Searching crystals of space group P4/mcc that contain arsenic for a given lattice parameter a

Which of the 13 crystals of space group P4/mcc that contain arsenic has a lattice parameter a of 5.852 Å, give or take 0.040 Å? I checked one candidate at a time with PBE calculations in VASP. Here are the known values of the mean atomic mass for all the candidates.

```
candidate  mean atomic mass (u)
Ti4MnAs                   53.55
V4PdAs                    64.19
Nb4MnAs                   83.58
Ho4FeAs                  131.75
Dy4NiAs                  130.60
Zr4MnAs                   82.46
V4CuAs                    57.04
Hf4NiAs                  141.26
Er4NiAs                  133.78
V4NiAs                    56.23
Ti4CrAs                   53.06
V4CoAs                    56.27
Hf4MnAs                  140.64
```

For crystals of space group P4/mcc that contain arsenic, previous results suggest that the mean atomic mass and the lattice parameter a mostly rise together. Candidates with a higher mean atomic mass should therefore have a larger lattice parameter a, and I chose on that basis. I started with V4NiAs, which gave 5.773 Å. With the result too low, V4CuAs came next because of its higher mean atomic mass (57.04 u). It gave 5.736 Å. Contrary to the rule of thumb, V4CuAs ended up further from the target, so other things besides the mean atomic mass matter too. Since the result was too low, I moved to a crystal with a higher mean atomic mass, Zr4MnAs (82.46 u), and got 6.501 Å. The last two results, joined by a straight line, point to a mean atomic mass of about 60.89 u. Among those left, V4PdAs is closest with 64.19 u. Its result was 5.834 Å. That matches the target of 5.852 Å, so the search among the crystals ended here after four runs.